### Choosing the share of Ba replaced by Sr that gives BaCoO2 (P3_121) a wanted formation energy

The task is to find the share of Ba replaced by Sr that gives BaCoO2 (P3_121) a formation energy of −1.9302 eV/atom. The result may differ from the target by 0.0010 eV/atom. Each run uses LDA in the unnamed plane-wave code. Calculations are available only at 0, 33.3, 66.7 and 100 %.

A first calculation at 0 % yields −1.9124 eV/atom. With the starting setting at the edge of what is available and its result above the target, the search can only proceed in one direction. It moves to 33.3 %, where the calculation returns −1.9226 eV/atom. The last two runs define a straight line. That line meets the target at about 58 %. The next run is at the nearest available setting, 66.7 %, and gives −1.9301 eV/atom. That meets the target of −1.9302 eV/atom. No further runs are needed.